Calculations with PBEsol in VASP are used to determine the biaxial strain in the (001) plane at which NdBi2BrO4 (P4/mmm) attains a mean nearest-neighbour distance of 2.4043 Å, to within 0.0020 Å. The search is confined to the settings -2.4, -1.2, 0, +1.2 and +2.4 %, since these are the only ones at which a run can be made.

Starting at 0 %, one obtains 2.4151 Å. It is known that stretching a crystal usually moves its atoms apart. With the current value too high, this fixes the side on which the search must continue, and the run with −1.2 % returned 2.4030 Å. This lies within the tolerance, and the search ends here. The setting that gives exactly 2.4043 Å lies, by interpolation between the runs, at about −1.07 %.